The question for this part of the work was which of 12 crystals of space group R3m reaches an elastic constant C33 of 98 GPa, within 10 GPa. We answered it with PET-MAD-S 1.6 calculations in UPET 0.3.1, one candidate after another.

Earlier calculations have already given the volume per atom for every candidate, and these values are collected in the following table.

```
candidate,volume per atom (Å³)
Hf2Si3C5,12.53
Al2In2BAs5,23.16
Ti4TaC2N3,10.02
HfZnP2,22.54
AlB6P7,12.69
HfNbC,15.13
RuWC,11.59
Ti4MoC2N3,9.87
Cu2PBr,19.52
MgSnCS,20.53
CuAg3Ge4P4S4,20.91
Ga5As2P2N,19.33
```

For crystals of space group R3m, previous results indicate that the elastic constant C33 tends to be lower where the volume per atom is larger, and the choice of the next candidate followed this trend.

Our starting point was Ti4MoC2N3, for which the calculation gave 418 GPa. This is too high, so we turned next to a crystal with a larger volume per atom, namely Ga5As2P2N, whose volume per atom is 19.33 Å³. It gave 184 GPa. A linear estimate from the latest two points places the target at a volume per atom of about 22.81 Å³, and HfZnP2, whose volume per atom of 22.54 Å³ is closest among those left, gave 104 GPa. With this result the sought crystal had been found, and no further candidates were examined.